## Finding the strain along [100] under uniaxial stress that gives SiGeO4 (Cmmm) a desired band gap

At which strain along [100] under uniaxial stress does the band gap of SiGeO4 (Cmmm) come to 2.972 eV, within 0.009 eV? We settle this by calculations with PBEsol in VASP 6.6.1. Calculations are available only at the following settings: -1.6, -0.8, 0, +0.8 and +1.6 %.

We begin at −1.6 % and obtain 3.126 eV. Starting at the limit of the range, the first run gave too high a value. The remaining settings all lie on one side of it. Of these, 0 % comes next. Its run gives 3.040 eV. A straight line through the last two runs reaches the target at about +1.27 %. The nearest available setting is +1.6 %, which gives 2.954 eV. The target lies between the results at 0 % and +1.6 %, so we try +0.8 %, which lies between them. It gives 2.997 eV. Between +0.8 % and +1.6 % the result passes through 2.972 eV, but no available setting lies close enough to it. The best we can offer is +1.6 %, which gives 2.954 eV. If the results change linearly between the two settings, the target would be met at about +1.27 %.